Which of 11 films that contain tellurium has an ionisation energy of 5.19 eV, within 0.04 eV? The ionisation energy is calculated with r2SCAN in VASP 6.6.1, one candidate at a time.

For each candidate, the band gap comes from earlier calculations. They are listed below.

```
candidate,crystal structure,film,band gap (eV)
Pb4TeSeS2(100),C2/m,14.0 Å,1.46
PdTeSe(11-20),P3m1,3.9 Å,0.68
ZnAlSbTe(11-20),R3m,8.7 Å,1.57
GaInTeS2(010),Imm2,7.5 Å,2.27
Zn2CdHg2Te5(010),Imm2,8.9 Å,1.21
Cd2TeSe(11-20),P3m1,4.5 Å,2.58
KNaTe(001),Pnma,9.2 Å,2.35
MgTe(001),rock salt,14.9 Å,0.98
Mg4HgTe5(100),I-4,20.4 Å,1.87
MgZnCd3Te5(11-20),R3m,9.0 Å,2.11
Sc2GeTe3Se(010),Imm2,5.8 Å,0.67
```

Earlier results for films that contain tellurium show a pattern. Those with a larger band gap mostly have a higher ionisation energy. That helps steer the search.

First up is Sc2GeTe3Se(010), with a result of 4.77 eV. This is below the target. A candidate with a larger band gap should help, and Zn2CdHg2Te5(010) has one, at 1.21 eV. Its result is 5.24 eV. Following a straight line through the last two points leads to a band gap of about 1.15 eV. Among the remaining crystals, MgTe(001) is closest, at 0.98 eV. It yields 5.18 eV. It lies within the tolerance, so this is the crystal that was sought. The search took three runs.